### Which of the crystals that contain germanium reaches a target band gap

The aim is to find, among 12 crystals that contain germanium, a crystal with a band gap of 2.344 eV within 0.200 eV. Candidates are calculated one after another with GLLB-SC in GPAW. Before these calculations, all structures were relaxed with PBEsol. For every candidate, the mean atomic mass is known in advance and given below.

```json
[
  {"candidate": "Sr2Ca2SiGe", "structure": "Pmn2_1", "mean atomic mass (u)": 59.4},
  {"candidate": "SiGe3O8", "structure": "C2/m", "mean atomic mass (u)": 31.2},
  {"candidate": "Mg3SiGe2N6", "structure": "P31m", "mean atomic mass (u)": 27.5},
  {"candidate": "Ge3SnSe8", "structure": "P-4", "mean atomic mass (u)": 80.7},
  {"candidate": "Zr3Si2GeN8", "structure": "Pm", "mean atomic mass (u)": 36.8},
  {"candidate": "GeSnO4", "structure": "P-42_1m", "mean atomic mass (u)": 42.6},
  {"candidate": "Ge2SiN4", "structure": "R3m", "mean atomic mass (u)": 32.8},
  {"candidate": "Hf3Ge3N8", "structure": "P-6", "mean atomic mass (u)": 61.8},
  {"candidate": "Si3Ge2Sn", "structure": "Imm2", "mean atomic mass (u)": 58.0},
  {"candidate": "Si3GeO8", "structure": "Pmmm", "mean atomic mass (u)": 23.7},
  {"candidate": "Ge2SnC3", "structure": "Cm", "mean atomic mass (u)": 50.0},
  {"candidate": "GeSnTe2", "structure": "Pm", "mean atomic mass (u)": 111.6}
]
```

For crystals that contain germanium, earlier results suggest that the mean atomic mass and the band gap tend to move in opposite directions. Candidates with a higher mean atomic mass are therefore expected to have a smaller band gap. We start with Zr3Si2GeN8, which gives 3.337 eV. The result lies above the target. The next candidate therefore has a higher mean atomic mass: Ge2SnC3, at 50.0 u, which gives 2.388 eV. This is the crystal that was sought, and no further candidates need to be checked.